Biaxial strain in the (0001) plane needed to reach a target mean nearest-neighbour distance for WMo3Se2S6 (P3m1)

At which biaxial strain in the (0001) plane does the mean nearest-neighbour distance of WMo3Se2S6 (P3m1) reach 2.4385 Å, within 0.0010 Å? Calculations with PBE+D3(BJ) in GPAW answer this. Runs are possible only at 0, +1, +2 and +3 %.

Starting at 0 % yields 2.4237 Å.

Next is +1 %, chosen because stretching a crystal usually moves its atoms apart and the value so far is too low. It gives 2.4306 Å.

A straight line through the last two runs reaches the target at about +2.1 %. The nearest available setting, +2 %, gives 2.4378 Å.

The target of 2.4385 Å is met within the tolerance, and the search is complete after three runs.